# Finding the biaxial strain in the (100) plane at which ZrHf3O8 (P-4m2) reaches a given density

To find the biaxial strain in the (100) plane that gives ZrHf3O8 (P-4m2) a density of 9.132 g/cm³ within 0.010 g/cm³, I ran PET-OMat-S calculations in UPET 0.3.1. We can only run the calculations at -0.75, 0, +0.75 and +1.5 %.

Starting at 0 % gives 9.222 g/cm³. The value so far is too high. Since stretching a crystal usually lowers its density, the next run was +1.5 %, which gave 9.053 g/cm³.

From a straight line through the last two points, the target falls at about +0.80 %. At +0.75 %, the nearest setting, the result is 9.136 g/cm³. That is within the tolerance of the target, so the search ends here.